The search is for a crystal among 12 crystals that contain gallium whose band gap is 2.222 eV, within 0.090 eV. Candidates are calculated one at a time with PBE in FLEUR. The geometries come from an earlier relaxation with PBEsol.

Below, each candidate is listed with its mean atomic mass, which is already known.

```
candidate            mean atomic mass (u)
Ga2CS (R3m)                            46
Ga4SbP3 (P-43m)                        62
AlGa2N3 (Imm2)                         35
ScGa2InO6 (P-3m1)                      40
Al2GaInSe6 (P-3m1)                     71
YGaN2 (P-4m2)                          47
Al2Ga2SbAs3 (P-4m2)                    67
Al2Ga2AsP3 (Pm)                        45
Ga2AsN (R3m)                           57
Ga4NiCu4Au (P4mm)                      79
LiGaAg2 (Heusler)                      73
Ga2PN (R3m)                            46
```

Earlier results for crystals that contain gallium show that those with a higher mean atomic mass mostly have a smaller band gap. This relation guides the choice among the candidates. The first candidate is Ga2AsN, whose band gap comes out as 0.000 eV. Since the value is too low, AlGa2N3 is chosen next for its lower mean atomic mass of 35 u. It yields 2.485 eV. A straight line through the last two results puts the target at a mean atomic mass of about 37 u. Among the crystals left, ScGa2InO6 comes nearest, with 40 u, and it gives 2.205 eV. This crystal meets the target, and the search ends after three runs.